For AlBPN (P3m1), the strain along [1-100] under uniaxial stress is varied until the band gap reaches 0.934 eV, within 0.010 eV. Each value comes from PBEsol in ABINIT. Only the settings -1.5, -1, -0.5 and 0 % are available for runs.

The first run, at -1 %, gives 1.004 eV. That is too high, and one run does not show which way to go, so a second run is made at 0 %. It gives 1.130 eV. From a linear estimate the target lies at about -1.56 %. Running at the nearest setting, -1.5 %, yields 0.939 eV. That is close enough to the target of 0.934 eV, and no further runs are needed.